The search covers 12 crystals that contain nitrogen for a formation energy of -0.65 eV/atom ± 0.05 eV/atom. Each candidate is calculated separately with MS-PBEl in VASP 6.6.1.

Earlier calculations give the mean nearest-neighbour distance for each candidate:

```
candidate	mean nearest-neighbour distance (Å)
Hf3AlN (Cmcm)	2.3603
Nb6CN2 (P-31m)	2.1652
Ta2RuCN2 (Pm)	2.0301
Ta6CN2 (P-31m)	2.1556
Ta2VCN2 (Pm)	2.0623
ZrTiN2 (P-6m2)	2.1986
Zr2HfAlN (Cmcm)	2.3853
TiMoCN (R3m)	2.1240
HfTiCN (R3m)	2.2038
HfTiMo2N2 (Pm)	2.1134
VMo2N3 (R32)	2.1283
InN (zinc blende)	2.1799
```

The choice is guided by earlier results for crystals that contain nitrogen: where the mean nearest-neighbour distance is larger, the formation energy is mostly lower.

The search starts with Hf3AlN: formation energy is -0.93 eV/atom.

To raise the value, HfTiCN (mean nearest-neighbour distance 2.2038 Å, so smaller) is tried: -1.33 eV/atom.

For HfTiCN, the result departs from the target despite its mean nearest-neighbour distance. The search goes on. Ta2VCN2 follows, chosen for its smaller mean nearest-neighbour distance of 2.0623 Å. Result: -0.67 eV/atom.

With this result inside the tolerance, this crystal is the answer. The search ends.